Matching a target longitudinal speed of sound among crystals of space group Pm

This search uses PBEsol in the unnamed code to calculate the longitudinal speed of sound of 13 crystals of space group Pm, one at a time, until one comes to 6.554 km/s within 0.100 km/s. Earlier calculations already give the mean nearest-neighbour distance of each candidate:

| candidate | mean nearest-neighbour distance (Å) |
|---|---|
| AlGa5As3PN2 | 2.166 |
| SbAs3 | 2.576 |
| YAl2GaN4 | 1.931 |
| Si3Ge2SnN8 | 1.783 |
| Ga3InAs2P2 | 2.397 |
| YScAlGaN4 | 1.971 |
| Ni3PtSi4 | 2.298 |
| Ta2VCN2 | 2.054 |
| Ge5SnN8 | 1.851 |
| YSc4InN6 | 2.233 |
| PdPt3Si4 | 2.422 |
| Lu3YO6 | 2.210 |
| Y3AlN4 | 2.084 |

Earlier results for crystals of space group Pm show that those with a larger mean nearest-neighbour distance mostly have a lower longitudinal speed of sound, which helps guide the choice. Candidate one is YScAlGaN4, and it gives 6.687 km/s. Too high, so the next pick has a larger mean nearest-neighbour distance. That is Y3AlN4, at 2.084 Å, and it comes out at 6.255 km/s. A linear estimate from the last two results points to a mean nearest-neighbour distance of about 2.006 Å. The closest remaining candidate is Ta2VCN2 (2.054 Å), which gives 6.573 km/s. That matches 6.554 km/s closely enough, so this crystal is the one.